The goal is a Debye temperature of 666.46 K, within 20.00 K, and the candidates are 14 crystals of three elements. Calculations with PET-OMAD-S in UPET are done for one candidate at a time. For each candidate, the mean nearest-neighbour distance has been calculated before. These values are collected in the table below.

```
candidate,mean nearest-neighbour distance (Å)
BeGeBi2 (P3m1),2.59
ScInN2 (R3m),2.10
Ge2SnN4 (R3m),1.98
SrMg4Si3 (P4/mmm),2.72
SrB2C2 (I4/mcm),1.80
GaAl3N4 (P-4m2),1.90
Re6WMo (P-6m2),2.72
CaTiO3 (R-3),1.96
LiAlC (P6_3/mmc),2.18
CsLi3F4 (Pm-3m),2.54
Sr2CaBi2 (P-3m1),3.32
LiCoO2 (R-3m),1.95
BaPbO3 (cubic perovskite),2.33
MgScAg2 (Heusler),2.88
```

Earlier results for crystals of three elements show that those with a larger mean nearest-neighbour distance mostly have a lower Debye temperature. This guides the choice of candidates.

Starting with ScInN2, the calculated Debye temperature is 399.20 K.

That is too low. A candidate with a smaller mean nearest-neighbour distance is needed, so SrB2C2 (1.80 Å) comes next and gives 721.74 K.

A linear estimate from the last two results places the target near a mean nearest-neighbour distance of 1.85 Å. The closest remaining candidate is GaAl3N4 (1.90 Å), which gives 788.93 K.

The result for GaAl3N4 moved away from the target, against the rule of thumb, so the mean nearest-neighbour distance does not settle the matter on its own. The search continues. Since the value is too high, the next choice is Ge2SnN4, with a larger mean nearest-neighbour distance of 1.98 Å. The result is 653.15 K.

This is the crystal the search was looking for.